Runs with PBEsol in the unnamed code are used to determine the pressure at which LaH2 (fluorite) has a phonon-limited resistivity at 300 K of 14.6 μΩ cm, within 0.1 μΩ cm. Runs can be carried out at 0, 2.5, 5 and 10 GPa, and nowhere in between.

The first run, at 0 GPa, gives 16.3 μΩ cm. A value above the target from the first run, taken at an end of the range, leaves only one direction open. Next in that direction is 2.5 GPa, with a result of 15.4 μΩ cm. A linear estimate from the last two runs puts the target at roughly 4.7 GPa. The closest setting available is 5 GPa, and it gives 14.8 μΩ cm. Still short of the target, though in the right direction. Going further, to 10 GPa, gives 14.6 μΩ cm. As this is within the tolerance around the target, the search ends.